Here we look for the strain along [0001] under uniaxial stress at which the volume per atom of GaInO3 (P6_3/mmc) equals 11.545 Å³, within 0.007 Å³, based on PBEsol calculations in VASP 6.6.1. Runs are available only at the following settings: -1.6, -0.8, 0, +0.8 and +1.6 %.

A first run at 0 % yields 11.575 Å³. So far the result is too high. It is known that stretching a crystal usually gives it more volume, which points the search toward -0.8 %. That run gives 11.541 Å³. This is close enough to 11.545 Å³, so no further runs are needed.